This search covers 11 crystals that contain cadmium. It seeks an elastic constant C12 of 33.9 GPa (tolerance 0.5 GPa) and calculates it with Stillinger-Weber in LAMMPS for one candidate at a time. The volume per atom of each candidate, known from earlier calculations:

```
candidate    structure  volume per atom (Å³)
Zn2CdHg3Se6       P3m1                  26.1
Cd5HgTe3S3        P3m1                  29.1
Cd3HgTe3Se         R3m                  32.3
ZnCd3Se4         P-43m                  26.4
ZnCdSe2          P-4m2                  25.1
ZnCd3Se3S          R3m                  25.7
CdZnS2            P3m1                  22.2
Cd4HgTe4Se         R3m                  32.6
Cd3HgTe3S          R3m                  31.5
Cd3Hg3Se5S        P3m1                  27.4
ZnCd3SeS3         P3m1                  24.3
```

Guide for crystals that contain cadmium, from earlier results: a larger volume per atom mostly comes with a lower elastic constant C12.

For Cd3Hg3Se5S, the first candidate, the result is 37.5 GPa.

That is too high, so a crystal with a larger volume per atom is next: Cd5HgTe3S3, at 29.1 Å³. It gives 34.0 GPa.

This is the crystal that was sought, and the search ends.